At which share of Sc replaced by Ti does the Drude plasma energy of ScRu (CsCl type) come to 5.0 eV, within 0.1 eV? Calculations with PBEsol in VASP answer this. Runs are available only at the following settings: 0, 33.3, 66.7 and 100 %.

The first run, at 0 %, gives 7.5 eV. A first run at the edge of the range gave too high a value. There is nothing further out to try, so the search moves inward to 33.3 %, which yields 6.3 eV. A straight line through the last two runs reaches the target at about 69 %. The nearest available setting is 66.7 %, which gives 5.5 eV. Drawing a straight line through the last two results puts the target near 88 %. The closest setting on offer is 100 %, and it gives 5.0 eV. This result is close enough to the target of 5.0 eV, and the search stops after four runs.